**Screening crystals of space group R3 for a given formation energy**

Here we search 16 crystals of space group R3 for a formation energy of -1.1666 eV/atom, allowing 0.0900 eV/atom. The calculations use r2SCAN+D3(BJ) in the unnamed plane-wave code and treat one candidate at a time. Before starting, it helps to recall the volume per atom of the candidates, known from earlier calculations:

| candidate | volume per atom (Å³) |
|---|---|
| Na2Li2Ta3NbO12 | 11.2 |
| Zn2SiSnO6 | 10.0 |
| Mg2HfSiO6 | 9.8 |
| MgTiZnSnO6 | 10.7 |
| Al3GaIn4S12 | 19.4 |
| Cd2AsPSe6 | 25.3 |
| Ti3SeS5 | 19.6 |
| Nb3SeS5 | 19.7 |
| Na2TaNbO6 | 12.6 |
| Sc3GaIn2N6 | 14.0 |
| Mg6Se5S | 25.2 |
| Zr3SeS5 | 23.3 |
| TiZn2SnO6 | 10.8 |
| Al3GaIn4Se12 | 22.8 |
| Ti3Te5Se | 26.3 |
| YIn3O6 | 13.1 |

For crystals of space group R3, earlier results suggest a simple trend: the volume per atom and the formation energy tend to rise together, so a larger volume per atom mostly means a higher formation energy. We let this trend guide the search. The first candidate is Al3GaIn4S12, and its formation energy comes out as -0.9752 eV/atom. This is too high, so we turn to a crystal with a smaller volume per atom: Sc3GaIn2N6, whose volume per atom is 14.0 Å³. It gives -1.1205 eV/atom. This crystal is the one we were looking for, so the search ends here.